Using SevenNet-0 in SevenNet, I look for the biaxial strain in the (001) plane at which W2MoN3 (Imm2) reaches a density of 13.33 g/cm³, within 0.02 g/cm³. Available settings: -1.2, 0, +1.2 and +2.4 %. Calculations at other settings are not possible.

I start at 0 % and obtain 13.47 g/cm³. Result so far: too high. It is known that stretching a crystal usually lowers its density, which points to +2.4 %. That run gives 13.18 g/cm³. From a straight line through the last two points, the target lies at roughly +1.2 %. I use +1.2 % and get 13.33 g/cm³. It matches the target of 13.33 g/cm³ within the tolerance. Search complete.

The table below lists every run described above, in the order I made them.

```
strain (%)  density (g/cm³)
0                     13.47
2.4                   13.18
1.2                   13.33
```